### Screening crystals of three elements by maximum atomic spin moment

This entry searches 14 crystals of three elements for one with a maximum atomic spin moment of 6.96 μB, allowing 0.20 μB. I calculate candidates in turn with PBE+U, using VASP.

Below, the candidates are listed with their volume per atom, taken from earlier calculations.

| candidate | structure | volume per atom (Å³) |
|---|---|---|
| Ba4Fe3F14 | P-62m | 16.3 |
| FeSeO4 | Cmcm | 13.3 |
| EuAl2Ge | Pnma | 22.5 |
| GdFe4C4 | P4_2/n | 9.8 |
| MgV2O5 | Cmcm | 13.3 |
| TlNiO2 | P6_3/mmc | 14.0 |
| Cr2Pb3O6 | R-3c | 14.8 |
| Eu2Al9Ir3 | Cmcm | 17.6 |
| Eu3Ga2Ni6 | Im-3m | 17.1 |
| LaEuAu7 | R-3m | 22.2 |
| LiEuAs | Pnma | 22.9 |
| Gd3NiSn2 | Pnma | 26.4 |
| EuIr4B4 | P4_2/n | 13.2 |
| V3NO7 | R3m | 12.8 |

The choice is guided by earlier results for crystals of three elements. In these, crystals with a larger volume per atom mostly also have a larger maximum atomic spin moment.

EuAl2Ge is calculated first and gives 6.72 μB.

Too low, so I pick LiEuAs, whose volume per atom is larger at 22.9 Å³. Its result is 6.74 μB.

The result is below the target. I turn to a crystal with a larger volume per atom, Gd3NiSn2 (26.4 Å³), which gives 7.01 μB.

The search is complete after three runs, since this crystal is the one that was looked for.